Which of 10 crystals that contain rhodium has a density of states near the Fermi level of 0.798 states/eV per atom, within 0.020 states/eV per atom, is determined with r2SCAN in GPAW, the density of states near the Fermi level being calculated for one candidate at a time. Values of the mean nearest-neighbour distance, obtained in earlier calculations, are given for each candidate in the following table.

```
candidate      structure  mean nearest-neighbour distance (Å)
Al4CuRh             Cmmm                               2.5273
RhGe         zinc blende                               2.3594
LaRh2As2          P4/nmm                               2.6412
LaRh2B2C          I4/mmm                               1.9509
LaRh2Ge2          I4/mmm                               2.6273
Cu2Rh              P-3m1                               2.5515
HfRhGe             P-62m                               2.6095
Rh6WMo             P-6m2                               2.6915
Al4NiCuRhRu         Pmm2                               2.5355
SrRh2Ge2          I4/mmm                               2.6224
```

It is known from earlier results for crystals that contain rhodium that the density of states near the Fermi level is mostly higher when the mean nearest-neighbour distance is larger. The search is directed accordingly. A density of states near the Fermi level of 0.365 states/eV per atom is obtained for the first candidate, Al4CuRh. The value lies below the target. The next candidate, Rh6WMo, has a larger mean nearest-neighbour distance (2.6915 Å) and yields 0.785 states/eV per atom. With this result, the search is concluded. This crystal meets the target.